For SnBiSbTe4 (single layer), find the biaxial strain in its plane that gives an electron affinity of 4.49 eV, to within 0.02 eV. You compute each setting with PBEsol in VASP 6.6.1. Only the settings -1, 0, +1 and +2 % are available for runs.

Run one uses 0 % and returns 4.35 eV.

Too low, and with only one point you cannot tell the direction. The next run, at +1 %, gives 4.49 eV.

This lies within the tolerance, so the search stops.